# Search over thickness of a film with (10-10) faces for a prescribed mean nearest-neighbour distance of Cu (hcp)

Target: mean nearest-neighbour distance of Cu (hcp) equal to 2.529 Å, tolerance 0.001 Å. Variable: thickness of a film with (10-10) faces. Method: EAM. Program: LAMMPS. Runs are available only at the following settings: 6.6, 8.7, 10.9 and 13.1 Å.

Run 1, at 8.7 Å: 2.525 Å.

This is below the target. One run does not show in which direction to move, so a second run is made at 13.1 Å. It gives 2.533 Å.

Bracket: 8.7 Å to 13.1 Å. Next setting: 10.9 Å. Result: 2.529 Å.

This meets the target within the tolerance, which concludes the search.